Calculations with MACE-MPA-0 in MACE 0.3.16, made for one candidate at a time, are used to identify which of 12 crystals that contain vanadium has an elastic constant C33 of 330.50 GPa, within 10.00 GPa. Known from earlier calculations, the formation energy of the candidates is as follows.

```
candidate   structure  formation energy (eV/atom)
TaNb2VC4          R3m                      −0.513
HfNbV2N4       P4/mmm                      −1.173
TaVMoC3          P3m1                      −0.314
NbVC2          P4/mmm                      −0.459
Zr3HfV2N6       P-3m1                      −1.195
VAl3           I4/mmm                      −0.265
V3Ga2Fe3C2      P-4m2                      −0.199
VPd4Ge          P-6m2                      −0.262
V7Fe           I4/mmm                      −0.090
ZrHf2VN4         P3m1                      −1.519
VCoCu            I4mm                      −0.009
V5CN4            R-3m                      −0.921
```

Earlier results for crystals that contain vanadium show that those with a higher formation energy mostly have a lower elastic constant C33, and this guides the choice. As a starting point, NbVC2 is calculated, giving an elastic constant C33 of 650.61 GPa. The value is above the target. Moving to a higher formation energy, the search turns to VCoCu (−0.009 eV/atom), which gives 222.69 GPa. According to a linear estimate from the last two results, the target corresponds to a formation energy of about −0.122 eV/atom. The nearest remaining candidate is V7Fe, at −0.090 eV/atom, which yields 328.90 GPa. This crystal is therefore the one sought, and the search ends.